### Matching a target ionisation energy within films that contain antimony

I want to find which of 10 films that contain antimony has an ionisation energy of 5.071 eV, within 0.040 eV. I calculate the ionisation energy one candidate at a time with PBE in VASP. Earlier calculations give the following band gap for the candidates:

```
candidate         crystal structure                    film  band gap (eV)
Al2InSb2As(010)                  Cm                   4.4 Å          1.407
Al4Bi2SbP(11-20)               P3m1                   4.3 Å          1.555
AlGaInBSb4(010)                  Cm                   4.3 Å          1.097
Al4InSb5(100)                  Imm2                   6.7 Å          0.173
Li2NbSbO6(11-20)                R-3                   5.2 Å          2.447
Ga2BiSb(11-20)                  R3m                   4.5 Å          0.759
In2BiSb(110)                      –  9 Å, Bi at the surface          0.520
Na2La2Sb2O(100)                Imm2                   4.7 Å          1.058
AlGaBiSb(11-20)                 R3m                   9.0 Å          0.569
GaIn4Sb5(010)                    Cm                   7.0 Å          0.293
```

In earlier results for films that contain antimony, the band gap and the ionisation energy mostly rise together, with a larger band gap usually meaning a higher ionisation energy. This guides my choice.

The first run, on GaIn4Sb5(010), gives 4.601 eV. The value falls short, so the next candidate is Ga2BiSb(11-20), with the larger band gap of 0.759 eV. I get 4.586 eV. Against the rule of thumb, Ga2BiSb(11-20) takes the value further from the target. So the band gap is not the only factor, and the search continues. To bring the value up I go to a larger band gap: AlGaInBSb4(010) at 1.097 eV gives 5.045 eV. AlGaInBSb4(010) meets the target with 5.045 eV, after three runs.